Which strain along [010] under uniaxial stress gives MoPb2O5 (C2/m) the band gap we want?

At which strain along [010] under uniaxial stress does the band gap of MoPb2O5 (C2/m) reach 3.11 eV, within 0.01 eV? I answer this with r2SCAN calculations in VASP. You can choose among -2, -1, 0, +1 and +2 %, since these are the settings at which runs can be done.

My first run, at +2 %, gives 3.14 eV.

Too high on the first run, at a setting that cannot be pushed further: so the remaining candidates all lie on one side. The next run uses +1 % and gives 3.11 eV. That is within the tolerance, which ends the search.